Sought: which of 12 crystals that contain selenium has a formation energy of -0.5924 eV/atom, within 0.0300 eV/atom. The formation energy is calculated with r2SCAN in VASP, one candidate at a time.

For guidance, the already known mean atomic mass of every candidate is tabulated below.

```
candidate    structure  mean atomic mass (u)
TaNbSe5             P1                    96
NiCu3Se2S2        Cmm2                    59
ZnCd7Se8          P3m1                    93
Cd3Se2S          I-4m2                    88
CdWSe4            Pnc2                   102
Zn2Cd3Se2S3        R3m                    72
Ca3SeO2          P-3m1                    39
VCu3Se3S           R3m                    64
In3BiTe4Se2       Imm2                   122
Cd5SeS4            R3m                    77
HgAsSe2           R-3m                   108
NaMgAlSe3         C2/c                    52
```

Earlier results for crystals that contain selenium show that those with a higher mean atomic mass mostly have a higher formation energy. This was used to guide the choice.

The search starts with HgAsSe2, for which a formation energy of -0.0176 eV/atom is obtained. To bring the result down, Cd3Se2S is calculated next, with a lower mean atomic mass of 88 u. It gives -0.7621 eV/atom. Linear estimate: a mean atomic mass of about 93 u. Nearest remaining candidate: ZnCd7Se8, at 93 u. Result: -0.7509 eV/atom. Too low. Next comes TaNbSe5, whose mean atomic mass is higher (96 u). Result: -0.6085 eV/atom. The target of -0.5924 eV/atom is met by this crystal. The search is complete after four runs.